Our target is a band gap of 0.256 eV, within 0.020 eV, among 9 crystals of space group R-3m that contain selenium. Candidates are calculated one at a time with r2SCAN+D3(BJ) in VASP. Before the calculations reported here, each structure was relaxed with PBE+D3(BJ). We start from the mean atomic mass, known in advance for all candidates:

| candidate | mean atomic mass (u) |
|---|---|
| Sb2Te2Se | 115.54 |
| Sb4Te5Se | 120.40 |
| Bi2Se3 | 130.97 |
| Sb2TeSe2 | 105.81 |
| In2Se3 | 93.31 |
| Bi2Te2Se | 150.43 |
| Sb2Se3 | 96.09 |
| Bi2TeSe2 | 140.70 |
| Bi3SbSe6 | 122.25 |

For crystals of space group R-3m that contain selenium, earlier results indicate that the band gap is mostly larger where the mean atomic mass is higher. We rely on this when choosing candidates.

For Sb4Te5Se, the first candidate, we obtain 0.000 eV. To bring the result up, we pick a crystal with a higher mean atomic mass, namely Bi2TeSe2 (140.70 u), and obtain 0.805 eV. The last two results, joined by a straight line, suggest a mean atomic mass of about 126.86 u. Among the remaining crystals, Bi2Se3 with 130.97 u is closest. Its result is 0.403 eV. Drawing a straight line through the last two points, we expect the target at a mean atomic mass of roughly 127.41 u. Bi3SbSe6, at 122.25 u, is the nearest of those remaining and gives 0.239 eV. This is close enough to 0.256 eV to satisfy the tolerance, and we take this crystal as the result.